Calculations with PET-OMat-S+D3(BJ) in UPET 0.3.1, done one candidate at a time, were used to find which of 13 crystals with the zinc-blende structure has a transverse speed of sound of 2.886 km/s, within 0.100 km/s. The table lists the candidates and their mean atomic mass, which is known in advance.

```
candidate	mean atomic mass (u)
CdS	72.2
GaAs	72.3
AlAs	51.0
HgS	116.3
AlP	29.0
CsF	76.0
GaSb	95.7
BP	20.9
ZnS	48.7
CdSe	95.7
GaP	50.3
InAs	94.9
InN	64.4
```

For crystals with the zinc-blende structure, previous results show a trend: higher mean atomic mass, mostly lower transverse speed of sound. The choice of candidates follows it.

1. HgS first: 1.505 km/s.
2. The result is too low. InAs, whose mean atomic mass is 94.9 u and so lower, gives 2.161 km/s.
3. From a straight-line estimate the target should lie at a mean atomic mass of about 71.2 u. Next is CdS (72.2 u), giving 1.889 km/s.
4. Contrary to the rule of thumb, CdS lands further from the target, so more than mean atomic mass matters. Since the value is too low, a lower mean atomic mass is needed. AlAs, with 51.0 u, gives 3.265 km/s.
5. Since the value is too high, a higher mean atomic mass is needed. InN, with 64.4 u, gives 2.835 km/s.

This crystal meets the target within the tolerance. Total: five runs.